Finding the pressure at which KHgCl3 (cubic perovskite) reaches a target mean nearest-neighbour distance

The question addressed here is which pressure brings the mean nearest-neighbour distance of KHgCl3 (cubic perovskite) to 2.806 Å, to within 0.002 Å, and it is answered by a series of r2SCAN calculations with VASP 6.6.1. Runs are available at 0, 0.5, 1 and 2 GPa and at no other setting.

The search opens with a run at 0 GPa, which gives 2.856 Å.

As the current result is too high and pressure usually brings the atoms closer together, the search continues on the side this indicates, with 1 GPa. That run gives 2.830 Å.

Fitting a straight line to the last two results suggests a setting of about 1.92 GPa. The run at 2 GPa, which is closest to this estimate, gives 2.807 Å.

The result therefore agrees with the target of 2.806 Å within the tolerance, and no further runs are needed.